**Finding a crystal with the right mean nearest-neighbour distance among crystals that contain oxygen**

The task is to pick, from 11 crystals that contain oxygen, the one whose mean nearest-neighbour distance is 1.95 Å within 0.01 Å. We work through the candidates one by one, using PBE in the unnamed plane-wave code.

Before starting, it helps to list what we already know: the mean atomic mass of every candidate.

```
candidate,mean atomic mass (u)
Sr3Zr2SnO9 (Cmmm),47
Hf5As5O2 (C2/m),108
AlGa3In4O12 (R3),44
CsLaZrHfO6 (Cm),64
CdSeO4 (Cmcm),43
TaWO4 (P-42_1m),71
Zr3TiO8 (I-42m),37
Ta3NbO8 (P4/mmm),64
TiRuO4 (P-42_1m),35
Ba3ZrSn2O9 (P-3m1),59
SrGe2PbO6 (P4/mmm),54
```

Earlier results for crystals that contain oxygen show that those with a higher mean atomic mass mostly have a larger mean nearest-neighbour distance. We can use this to guide our choice.

We start with Sr3Zr2SnO9. The calculation gives 2.23 Å. We are above the target, so we go to TiRuO4, whose mean atomic mass of 35 u is lower. This gives 1.95 Å. This crystal matches the target closely enough, and the search is complete.